Finding the biaxial strain in the (001) plane that gives LaYTa2O8 (C2) a chosen band gap

Calculations with r2SCAN in the unnamed plane-wave code locate the biaxial strain in the (001) plane at which the band gap of LaYTa2O8 (C2) comes to 4.643 eV, accepting a deviation of 0.004 eV. We compute this quantity only at -0.75, 0, +0.75 and +1.5 %.

A first calculation at 0 % gives 4.615 eV. This is too low, and a single run does not show which way to go, so we add a second run at +1.5 %, which gives 4.685 eV. The straight line through the two most recent points crosses the target at roughly +0.60 %. Running at +0.75 %, as close as the settings allow, gives 4.643 eV. This result lies within the tolerance, and the search ends.